### Selecting one of the crystals that contain boron by its Young's modulus

The search covers 10 crystals that contain boron. Target: a Young's modulus of 178.91 GPa, within 10.00 GPa. Each run is one PBEsol calculation in Quantum ESPRESSO for one candidate.

We already know the mean nearest-neighbour distance of every candidate from earlier calculations. Here they are.

| candidate | mean nearest-neighbour distance (Å) |
|---|---|
| SrB6 (Pm-3m) | 1.89 |
| B2AsN (P-4m2) | 1.77 |
| AlB2AsP2 (P3m1) | 2.07 |
| B4C3 (R-3m) | 1.61 |
| Ga2BP3 (Imm2) | 2.10 |
| InB3P4 (P-4m2) | 2.05 |
| B2PN (Pmc2_1) | 1.69 |
| BAs (wurtzite) | 2.06 |
| TiV2B6 (R-3m) | 1.92 |
| GaBAs2 (I-42d) | 2.18 |

Earlier results for crystals that contain boron show that a larger mean nearest-neighbour distance mostly goes with a lower Young's modulus. This guides the choice.

1. First candidate: BAs. Result: 297.88 GPa.
2. The result is above the target. Next: a crystal with a larger mean nearest-neighbour distance, namely GaBAs2 (2.18 Å). Result: 172.68 GPa.

So this is the crystal we were looking for.